Using PBEsol+D3(BJ) in SIESTA 5.4.2, we search for the share of Mg replaced by Cd that gives MgTe (R3m) a lattice parameter b of 4.537 Å, within a tolerance of 0.001 Å. In this set of calculations, runs are possible at 0, 16.7, 66.7, 83.3 and 100 % and nowhere in between.

We start at 16.7 % and get 4.544 Å. The value is too high, and one run alone does not show the direction, so we add a run at 66.7 %. Result: 4.555 Å. Wrong direction. Going to the other side, at 0 %, we get 4.537 Å. This is within the tolerance, and no further runs are needed.